### Search of crystals that contain manganese for a given density

This search looks for a crystal among 12 crystals that contain manganese whose density comes to 9.15 g/cm³, to within 0.20 g/cm³. Each is calculated in turn with PET-OMat-S in UPET. Known mean atomic mass for each candidate:

| candidate | mean atomic mass (u) |
|---|---|
| VMnC (I-4m2) | 39.3 |
| MnWO4 (P2/c) | 50.5 |
| MnFe2Ni5Pt4 (P4mm) | 103.4 |
| VMn5Co4 (P4/mmm) | 56.1 |
| NbMnGe2 (P2_1) | 73.3 |
| TaMnSi4 (C2/m) | 58.0 |
| MnNiRhSi (F-43m) | 61.2 |
| MnWB2 (Amm2) | 65.1 |
| Sr2MnCrO6 (P4/mmm) | 37.8 |
| Eu2MnCrBi4 (Imm2) | 155.8 |
| Mn2PdRh (P4/mmm) | 79.8 |
| MnFe5CoNi (P4/mmm) | 56.5 |

The choice follows a trend seen before in crystals that contain manganese. A higher mean atomic mass there mostly means a higher density.

1. TaMnSi4 is run first and gives 7.27 g/cm³.
2. The result is below target, so Mn2PdRh, with a higher mean atomic mass of 79.8 u, is next. It gives 9.03 g/cm³.

That matches the target of 9.15 g/cm³, so this crystal is the answer. Search closed after two runs.